This search goes through 11 crystals of space group Cm for a minimum optical phonon frequency of 35 cm⁻¹, within 2 cm⁻¹. MACE-MPA-0+D3(BJ) calculations in MACE 0.3.16 treat one candidate at a time.

Known values of the mean nearest-neighbour distance, from earlier calculations:

```
candidate     mean nearest-neighbour distance (Å)
Ga3Te2Se                                     2.51
Bi2Sb4Te9                                    3.05
Bi5SbTe8Se                                   3.06
Sc2HfSiO7                                    1.83
Si7SnC8                                      1.90
Ga5InAs5P                                    2.45
Zn3Cd5Se8                                    2.53
CdSn5O6                                      2.21
InSb3Te3Se3                                  2.86
La2SiGeO7                                    1.82
Bi2Sb2Te3Se3                                 2.92
```

Earlier results for crystals of space group Cm suggest that a larger mean nearest-neighbour distance usually comes with a lower minimum optical phonon frequency. The search uses this.

The first candidate is La2SiGeO7, with a minimum optical phonon frequency of 52 cm⁻¹. The result exceeds the target, so a crystal with a larger mean nearest-neighbour distance follows. Si7SnC8, with 1.90 Å, gives 128 cm⁻¹. Contrary to the guide, Si7SnC8 moves the result away from the target. Other factors besides the mean nearest-neighbour distance matter here. The search continues. Since the value is too high, Bi5SbTe8Se is tried next for its larger mean nearest-neighbour distance of 3.06 Å. It gives 36 cm⁻¹. A match. Search finished after three runs.